Here there are 11 crystals of space group C2, and the goal is the one whose formation energy comes to -0.462 eV/atom, within 0.060 eV/atom. Each candidate is calculated separately with PBEsol, using VASP. From earlier calculations we already know the volume per atom of each candidate, which is listed here:

| candidate | volume per atom (Å³) |
|---|---|
| GaIn3Hg2Se8 | 27.7 |
| Ta3Si2Ge4 | 15.3 |
| Al3Ga2Sb5 | 29.0 |
| Ti2GaSeS2 | 16.2 |
| In2Au2S3O3 | 17.6 |
| Y2Sc4AlIn3N10 | 12.0 |
| Li7Mn4RhO12 | 8.6 |
| Ga3As2PO12 | 13.6 |
| Pb2TeS | 29.5 |
| Al8Cu3Ir | 14.8 |
| NaLiTaNbO6 | 12.9 |

Among earlier results for crystals of space group C2, those with a larger volume per atom mostly have a higher formation energy, so that is what guides the choice here.

First up is Li7Mn4RhO12, which gives -1.880 eV/atom. Since that is too low, In2Au2S3O3, with a larger volume per atom of 17.6 Å³, is next. Result: -0.544 eV/atom. The value is too low. The next choice is therefore GaIn3Hg2Se8, which has a larger volume per atom of 27.7 Å³, and its result is -0.444 eV/atom. This is the one we wanted, and the search ends after three runs.